We ask at which biaxial strain in the (111) plane the mean nearest-neighbour distance of BaSrTi2O6 (Fm-3m) reaches 2.168 Å, within 0.001 Å. PBE calculations in VASP answer this. Calculations are available only at 0, +1, +2 and +3 %.

The search begins at +3 %, with a result of 2.184 Å.

So far the value is too high. The next setting is +2 %, chosen because stretching a crystal usually moves its atoms apart. It gives 2.176 Å.

Drawing a straight line through the last two results points to about +1.0 %. At the nearest setting, +1 %, the result is 2.168 Å.

The target is reached within the tolerance. In total, three runs were made.